The question for this entry: at which biaxial strain in the (001) plane does the mean nearest-neighbour distance of InBAsP (Pmn2_1) reach 2.1126 Å, within 0.0006 Å? We answer it with PBEsol calculations in VASP 6.6.1. Runs are possible only at -2.4, -1.6, -0.8 and 0 %.

Our first setting is 0 %. It gives 2.1250 Å. The current result is too high. It helps to recall that stretching a crystal usually moves its atoms apart. Following that, we moved to −0.8 %, with a result of 2.1210 Å. The linear estimate from the two latest results is about −2.48 %. At −2.4 %, the nearest available setting, the result is 2.1128 Å. The result lies within the tolerance, and we stop the search at this point.